The strain along [100] under uniaxial stress at which HfTi2NbO8 (Cmm2) attains a chosen maximum atomic spin moment

For HfTi2NbO8 (Cmm2), we searched for the strain along [100] under uniaxial stress that brings the maximum atomic spin moment to 0.297 μB, allowing a deviation of 0.004 μB, using PBEsol as implemented in SIESTA. Runs are available at -2, -1, 0, +1 and +2 % and at no other settings.

At 0 %, the starting point, the result is 0.259 μB.

The value lies below the target. With only one point we cannot tell the direction, so we tried -1 % next and obtained 0.281 μB.

The linear estimate based on the last two runs is about -1.7 %. Running at -2 %, the nearest setting on offer, gives 0.299 μB.

This is within the tolerance of the target value, so the search ends here after three runs.